### Ba2ZrTiO6 (P4/mmm): setting the lattice parameter a by pressure

For Ba2ZrTiO6 (P4/mmm), runs with PBEsol in Quantum ESPRESSO 7.5 search for the pressure that brings the lattice parameter a to 4.0564 Å, within 0.0030 Å. At settings other than 0, 2, 4, 6 and 8 GPa, no runs can be done.

At 4 GPa, the first run gives 4.0689 Å.

It is known that pressure usually shortens the lattice parameters. With the current value too high, that points to 6 GPa, and the run there gives 4.0546 Å.

Target reached: 6 GPa gives 4.0546 Å, close enough to 4.0564 Å, after two runs in all.